ScGe2SbTe5 (P3m1): which pressure gives a mean nearest-neighbour distance of 2.8627 Å, to within 0.0030 Å? Calculations with LDA in CP2K should answer this. We are restricted to 0, 2, 4 and 6 GPa. Any other setting cannot be run.

First run at 0 GPa: 2.8867 Å. 2 GPa next, because the value is too high and pressure usually brings the atoms closer together. Result: 2.8616 Å. 2.8616 Å at 2 GPa meets the target of 2.8627 Å. Done in two runs.